The minimum optical phonon frequency of crystals of space group Cm: selection of a crystal with the wanted value

Which of 12 crystals of space group Cm has a minimum optical phonon frequency of 79 cm⁻¹, within 4 cm⁻¹? Candidates are calculated one after another with PBE in VASP 6.6.1.

From previous calculations, the mean nearest-neighbour distance is available for each candidate. These values are given below.

| candidate | mean nearest-neighbour distance (Å) |
|---|---|
| MgGeO3 | 1.8471 |
| ZnCd3Te2Se2 | 2.6455 |
| Mg2Zn2TeSe3 | 2.5395 |
| Al2NiCu | 2.5065 |
| Lu3GaO6 | 2.0454 |
| In3SbAsP | 2.6549 |
| VMoH | 1.7967 |
| In2GeSnO7 | 1.9093 |
| Mg2Cd2TeSe3 | 2.6469 |
| AlGaSbAs | 2.5410 |
| Mg2Hg2TeSe3 | 2.6566 |
| Al2InAsP2 | 2.4350 |

The choice is guided by a trend seen in earlier results for crystals of space group Cm: as the mean nearest-neighbour distance rises, the minimum optical phonon frequency mostly falls.

The first candidate is AlGaSbAs, with a minimum optical phonon frequency of 43 cm⁻¹.

This is too low, so a crystal with a smaller mean nearest-neighbour distance is taken next: Lu3GaO6, with 2.0454 Å. It gives 56 cm⁻¹.

Since the value is too low, MgGeO3 is calculated next for its smaller mean nearest-neighbour distance of 1.8471 Å. The result is 99 cm⁻¹.

The linear estimate based on the last two results is a mean nearest-neighbour distance of 1.9393 Å. In2GeSnO7, with 1.9093 Å, is the closest candidate left, and 77 cm⁻¹ is obtained.

The crystal sought is thus identified after four runs.